**Finding the strain along [100] under uniaxial stress that gives SiGe3O8 (P2) a target density**

The density of SiGe3O8 (P2) depends on the strain along [100] under uniaxial stress. Which strain along [100] under uniaxial stress gives 5.62 g/cm³, within 0.01 g/cm³? Rigid-ion Morse calculations in LAMMPS are used to find out. Runs are available only at 0, +1.5, +3 and +4.5 %.

Starting at 0 % gives 5.67 g/cm³. The value is too high, and stretching a crystal usually lowers its density. So +3 % comes next. It gives 5.56 g/cm³. The last two runs, joined by a straight line, point to about +1.4 %. The closest available setting is +1.5 %, which gives 5.62 g/cm³. That is close enough to 5.62 g/cm³. Search done after three runs.

All runs are listed below in the order in which they were made.

| strain (%) | density (g/cm³) |
|---|---|
| 0 | 5.67 |
| 3 | 5.56 |
| 1.5 | 5.62 |